Here is how I looked for the biaxial strain in the (010) plane that brings the in-plane stress of Si3SnO8 (C2/m) to 7.7 GPa, within 0.9 GPa. All runs used PBEsol in VASP. Only -2, -1, +1 and +2 % are available as settings for these runs.

I started at -1 %, which gave -4.8 GPa.

With the current value too low, and given that more stretching needs more tensile stress, the sensible next step was +2 %. It produced 7.9 GPa.

That was close enough, so the search ended after two runs.

Exactly 7.7 GPa should lie at about +1.95 %, interpolating between the runs.